We look for a crystal with a shear modulus of 18.6 GPa, give or take 1.0 GPa, among 11 crystals of space group P-3m1. Each candidate is calculated in turn with PET-OMat-S+D3(BJ) in UPET.

Earlier calculations provide the mean nearest-neighbour distance of every candidate, as summarized in the following table.

| candidate | mean nearest-neighbour distance (Å) |
|---|---|
| SnBi2Sb2Te7 | 3.069 |
| Mg3Bi2 | 2.953 |
| HfTiS4 | 2.479 |
| Al2S3 | 2.356 |
| Y2InN3 | 2.391 |
| Lu2O3 | 2.203 |
| Mg3P2 | 2.560 |
| Mg3Sb2 | 2.862 |
| ZrSn4S10 | 2.577 |
| GaInS2 | 2.446 |
| Mg3As2 | 2.649 |

In crystals of space group P-3m1, as earlier results show, the shear modulus mostly decreases as the mean nearest-neighbour distance becomes larger. This served as our guide in the search.

For ZrSn4S10, the first candidate, the calculated shear modulus is 24.2 GPa. To bring the value down, we take Mg3As2, which has a larger mean nearest-neighbour distance (2.649 Å). This gives 27.8 GPa. Mg3As2 did not behave as the rule of thumb predicts, so the mean nearest-neighbour distance is not all that counts. The search continues from here. To bring the value down, we take Mg3Sb2, which has a larger mean nearest-neighbour distance (2.862 Å). This gives 19.3 GPa. This is within the tolerance of the target value, so this crystal is the one we wanted and no further candidates need to be checked.